The question here is at which pressure the density of Ge3SnTe4 (Pmmm) reaches 6.539 g/cm³, within 0.010 g/cm³. We answer it with PBEsol calculations in VASP 6.6.1. The calculations are restricted to the following settings: 0, 0.5, 1 and 2 GPa.

The first run, at 1 GPa, gives 6.598 g/cm³. With the value too high, the choice of the next setting follows from the fact that pressure raises the density. Accordingly, 0.5 GPa is tried next, and it yields 6.542 g/cm³. Since this matches the target of 6.539 g/cm³ within the tolerance, no further runs are needed.